At which pressure does BaZrN2 (P4/nmm) have a minimum direct gap of 1.931 eV? A deviation of up to 0.010 eV is accepted. The search uses DD-PBE0 calculations run in the unnamed code. Each crystal structure was first relaxed with r2SCAN. The present values were calculated afterwards. No runs can be made at settings other than 0, 4, 8, 12 and 16 GPa.

Run 1: 0 GPa. Result: 2.064 eV.

Step one took the extreme setting. The value came out too high. This leaves settings on a single side. 4 GPa is chosen next. The result is 2.000 eV.

By a straight line through the last two points, the target lies near 8.3 GPa. 8 GPa is the nearest setting available. It yields 1.938 eV.

This lies within the tolerance. The search ends after three runs.